Selection of a crystal from films with (001) faces by its ionisation energy

An ionisation energy of 8.067 eV, with a tolerance of 0.200 eV, is to be found among 12 films with (001) faces. Each candidate is calculated separately with r2SCAN in GPAW 26.7.0.

From earlier calculations, band gap is available for every candidate and is given in the table below.

| candidate | crystal structure | film | band gap (eV) |
|---|---|---|---|
| MgF2(001) | rutile | 4.5 Å | 6.6 |
| Na3SbS4(001) | I-43m | 7.1 Å | 2.7 |
| CsI(001) | rock salt | 11.7 Å | 4.5 |
| KHgSe(001) | C2/m | 7.2 Å | 1.2 |
| CaCl2(001) | Pnnm | 4.1 Å | 6.3 |
| InAlN2(001) | – | 8 Å, In at the surface | 0.3 |
| MgTi2O5(001) | Cmcm | 15.0 Å | 2.7 |
| Al2Si2O7(001) | C2/c | 13.2 Å | 5.5 |
| SiGe2(001) | C2/c | 12.9 Å, H-capped | 1.1 |
| YVO4(001) | I4_1/a | 11.1 Å | 3.1 |
| AlN(001) | rock salt | 4.0 Å | 3.5 |
| TaNO(001) | P2_1/c | 10.3 Å | 2.2 |

Among films with (001) faces, band gap and ionisation energy mostly rise together according to earlier results. This trend was used to pick the next candidate. For TaNO(001), taken as the first candidate, 7.198 eV is obtained. As the result is below the target, YVO4(001) was chosen next for its larger band gap (3.1 eV). This gives 7.585 eV. The linear estimate based on the last two points gives a band gap of about 4.2 eV. Among the candidates not yet calculated, CsI(001) is closest at 4.5 eV. It gives 5.667 eV. The result for CsI(001) moved away from the target, against the rule of thumb, so band gap is evidently not all that matters. The search is continued. As the result is below the target, MgF2(001) was chosen next for its larger band gap (6.6 eV). This gives 7.939 eV. This crystal meets the tolerance and is the one that was looked for.